Calculations with PBEsol, performed in Quantum ESPRESSO 7.5, were used to establish at which pressure the lattice parameter a of Mo (bcc) came to 3.1107 Å within a tolerance of 0.0030 Å. Only the settings 0, 5, 10 and 20 GPa were accessible to the calculations.

The initial setting was 0 GPa, for which 3.1266 Å was obtained.

The current value was too high, and because pressure usually shortens the lattice parameters, the search turned to the side this implied. At 10 GPa the result was 3.0921 Å.

From a linear estimate based on the last two runs, the target was expected at about 4.6 GPa. The next run, at 5 GPa, gave 3.1087 Å.

The value was within the tolerance, so the search concluded after three runs.